Selecting among crystals that contain calcium by band gap

Among 9 crystals that contain calcium, we look for one with a band gap of 4.4 eV, to within 0.2 eV. Candidates are calculated one after another with r2SCAN in GPAW 26.7.0.

Known values of the mean atomic mass for the candidates are listed here.

| candidate | structure | mean atomic mass (u) |
|---|---|---|
| Ca3WO6 | R-3 | 40.0 |
| SrCaNb2O6 | P4/mmm | 41.0 |
| CaCo2O4 | Cmcm | 31.7 |
| CaMg2N2 | P-3m1 | 23.3 |
| CaMoO4 | I4_1/a | 33.3 |
| Ca2LiGa | Heusler | 39.2 |
| Ca2SiO4 | P6_3mc | 24.6 |
| BaCaPd4Sb4 | I4/mmm | 109.0 |
| CaHClO | P6_3mc | 23.1 |

The choice of candidate rests on a trend from earlier results for crystals that contain calcium. Those with a higher mean atomic mass mostly show a smaller band gap.

1. The calculation for CaCo2O4, the first candidate, gives 0.7 eV.
2. The value falls short of the target. A crystal with a lower mean atomic mass is next, CaMg2N2 with 23.3 u, and it gives 2.8 eV.
3. Too low, so we move to a lower mean atomic mass. For CaHClO, with 23.1 u, the result is 6.1 eV.

The search ends without a match. From the results so far and the rule that guided the search, the wanted crystal should have a mean atomic mass between 23.1 u and 23.3 u. None of the untried candidates falls in that range. The closest result is that of CaMg2N2, with 2.8 eV.